## Search among crystals that contain calcium for a given bulk modulus

This search covers 12 crystals that contain calcium. It seeks a bulk modulus of 41.65 GPa (tolerance 3.00 GPa) and calculates it with PET-OMat-S in UPET 0.3.1 for one candidate at a time.

Earlier calculations give the following mean nearest-neighbour distance for the candidates.

```
candidate      structure  mean nearest-neighbour distance (Å)
CaCu4Sb12           Im-3                               2.7503
CaZn3Pd2            Cmmm                               2.6756
CaAg3         Cu3Au type                               3.1155
CaZn3Ga             I4mm                               2.6778
CaCdSn2           P4/mmm                               3.3286
CaLi4MgSi2           R3m                               2.6459
Ca4GeBr4           P-43m                               2.9501
CaScGa8             C2/m                               2.6266
BaCaSb4               Pm                               3.1137
Ca3Ag3Sb2P           P-6                               2.8733
Ca2NbFeO6           Pmm2                               2.0231
Ca4Sc2Mn2O11      P4/mmm                               2.0654
```

Guide for crystals that contain calcium, from earlier results: a larger mean nearest-neighbour distance mostly comes with a lower bulk modulus.

Ca2NbFeO6 is run first and yields 94.79 GPa. The result exceeds the target, so the search moves to a larger mean nearest-neighbour distance: CaZn3Pd2 (2.6756 Å) yields 84.38 GPa. Above the target. A larger mean nearest-neighbour distance is tried with CaAg3 (3.1155 Å), which gives 53.87 GPa. The last two results, on a straight line, call for a mean nearest-neighbour distance near 3.2917 Å. CaCdSn2 comes closest with 3.3286 Å and gives 40.94 GPa. This crystal is the one looked for, found after four runs.